At which biaxial strain in the (0001) plane does the band gap of Ca3WO6 (R-3) come to 3.683 eV, within 0.008 eV? We find out with r2SCAN+rVV10 in VASP 6.6.1. r2SCAN provides the relaxed structures. The calculations here start from them. We can run the calculation only at -2, -1, 0, +1 and +2 %.

The search starts at 0 %, with a result of 3.647 eV. The value is too low. One run does not show which way to go, so we try -1 %. It gives 3.685 eV. The result is within the tolerance, so no further run is needed.